**Selection among crystals that contain yttrium by Young's modulus**

Here the aim was a Young's modulus of 112 GPa, within 8 GPa, among 12 crystals that contain yttrium. Each candidate was calculated in turn at the r2SCAN level in the unnamed plane-wave code.

Below, the candidates are listed together with their mean nearest-neighbour distance, taken from earlier calculations.

```
candidate   structure  mean nearest-neighbour distance (Å)
YAg2B2C        I4/mmm                                 1.96
YMgGaSnN4          Pm                                 2.04
Y3AlO6             R3                                 2.03
YInCu2        Heusler                                 2.86
Y3InN4          Pm-3m                                 2.42
YGaO3             R32                                 2.06
YAgGe           P-62m                                 2.81
YAlN2          P4/mmm                                 2.28
YB2C2          P4/mbm                                 1.75
YGaO3             R3c                                 2.00
Y4Bi3Sb         Pm-3m                                 3.15
Y3ScPt4Bi4      P-43m                                 2.85
```

In earlier results for crystals that contain yttrium, those with a larger mean nearest-neighbour distance were mostly found to have a lower Young's modulus, and the candidates were selected accordingly.

For YGaO3 (R3c), the first candidate, the calculated Young's modulus is 197 GPa.

With the value above the target, we turned to Y3InN4, whose mean nearest-neighbour distance is larger at 2.42 Å, giving 285 GPa.

Contrary to expectation, Y3InN4 brought the result further away. Other factors besides the mean nearest-neighbour distance play a role, and the search goes on. Being too high, the value calls for a larger mean nearest-neighbour distance. For Y4Bi3Sb, with 3.15 Å, the result is 93 GPa.

The result falls short of the target. Moving to a smaller mean nearest-neighbour distance, we calculated Y3ScPt4Bi4 (2.85 Å) and obtained 121 GPa.

Assuming a linear relation between the last two points, the target corresponds to a mean nearest-neighbour distance of roughly 2.95 Å. Among the candidates left, YInCu2 is closest at 2.86 Å, and it yields 109 GPa.

No other candidates were needed, because this crystal meets the target of 112 GPa within the tolerance.